Minimum direct gap among crystals of space group I-4m2 that contain nitrogen

This entry searches 13 crystals of space group I-4m2 that contain nitrogen for a minimum direct gap of 2.1 eV, allowing a deviation of 0.1 eV. Each candidate is calculated separately with r2SCAN in GPAW.

The mean nearest-neighbour distance of each candidate, known from earlier calculations, is listed in the table below.

```
candidate  mean nearest-neighbour distance (Å)
Y2ScInN4                                2.3210
AlGa2As2N                               2.2526
ZrBN2Cl                                 1.7932
Lu2ScInN4                               2.2987
SnBN2Cl                                 1.7833
ScAl2InN4                               2.0326
LuSc2AlN4                               2.1706
YScIn2N4                                2.2746
TiBN2Cl                                 1.7482
AlGa2P2N                                2.2011
Al2InP2N                                2.2086
AlGa2N3                                 1.9294
AlB2PN2                                 1.7748
```

Earlier results for crystals of space group I-4m2 that contain nitrogen show that those with a larger mean nearest-neighbour distance mostly have a smaller minimum direct gap. This guides the choice of candidates.

1. For LuSc2AlN4, the first candidate, the calculation yields 0.6 eV.
2. Since the value is too low, ZrBN2Cl is calculated next, its mean nearest-neighbour distance (1.7932 Å) being smaller. The result is 3.2 eV.
3. According to a linear estimate, a mean nearest-neighbour distance of approximately 1.9529 Å should meet the target. The nearest of the remaining crystals is AlGa2N3, whose mean nearest-neighbour distance is 1.9294 Å, and the calculation gives 2.9 eV.
4. Being too high, this result points to a crystal with a larger mean nearest-neighbour distance. The choice falls on ScAl2InN4 (2.0326 Å), which yields 2.6 eV.

The search ends without a match. From the results so far and the rule that guided the search, the wanted crystal should have a mean nearest-neighbour distance between 2.0326 Å and 2.1706 Å. None of the untried candidates falls in that range. The closest result was that of ScAl2InN4, at 2.6 eV.